We search 8 sheets that contain sulfur for one with an electron affinity of 5.163 eV, within 0.020 eV, computing candidates one by one with r2SCAN in VASP 6.6.1. Structural relaxation was done separately, with PBE+D3(BJ). Known values of the band gap, taken from earlier calculations, are given for all candidates in the table.

| candidate | form | band gap (eV) |
|---|---|---|
| GeSnS4 | 2 layers | 1.14 |
| Pd3P2S8 | 2 layers | 1.83 |
| W5Se4S6 | single layer | 1.94 |
| ZrHf2Se3S3 | single layer | 0.96 |
| SnS2 | turned 180°, S over a deeper S | 1.77 |
| Ta2ZnS4 | single layer | 0.36 |
| HfS2 | 2 layers | 1.48 |
| ZrHf2S6 | 2 layers | 1.40 |

Earlier results for sheets that contain sulfur show that those with a larger band gap mostly have a smaller electron affinity. This guides the choice of candidates.

First up is Pd3P2S8: 4.727 eV. The value lies below the target. Next is HfS2, whose band gap of 1.48 eV is smaller, and it gives 5.169 eV. This crystal is the one sought, so the search ends after two runs.